## A search among crystals that contain sulfur for a prescribed band gap

The target is a band gap of 0.9 eV, within 0.1 eV, among 11 crystals that contain sulfur. The band gap is obtained for one candidate at a time from MS2 calculations in GPAW. All values refer to crystal structures that had been relaxed with r2SCAN+D3(BJ) in an earlier step. The known mean atomic masses of the candidates are listed in the table below.

```
candidate	structure	mean atomic mass (u)
Al2SeS	P-6m2	41
TaNbTe2SeS	P3m1	107
ZrHfSn2S8	Pm	64
VReTe3S	P3m1	109
SiGeS4	I4_1/a	38
BiS	P-3m1	121
SbS	P-3m1	77
In2SeS	P-6m2	85
GaS	P-6m2	51
GeSn3S8	P2/m	57
GaS	NiAs type	51
```

In earlier results for crystals that contain sulfur, the mean atomic mass and the band gap mostly move in opposite directions: a higher mean atomic mass goes with a smaller band gap. This is used to select candidates.

1. For BiS, the first candidate, the calculated band gap is 0.0 eV.
2. Since the value is too low, a candidate with a lower mean atomic mass follows, namely In2SeS with 85 u. The calculation gives 0.9 eV.

Having reached the target after two runs, the search ends with this crystal.